The target is a volume per atom of 10.828 Å³ ± 0.020 Å³ for ZrHfGe2O8 (I-4). The required biaxial strain in the (100) plane is found from PBE runs in GPAW. Calculations are available only at -1, 0, +1 and +2 %.

A first calculation at 0 % yields 10.702 Å³. The result so far is too low. Given that stretching a crystal usually gives it more volume, +2 % is run next and yields 10.972 Å³. Linear estimation puts the target at about +0.9 %. The nearest setting available is +1 %, giving 10.838 Å³. The result lies within tolerance, so the search stops after three runs.

The following table collects all runs above, in order of execution.

| strain (%) | volume per atom (Å³) |
|---|---|
| 0 | 10.702 |
| 2 | 10.972 |
| 1 | 10.838 |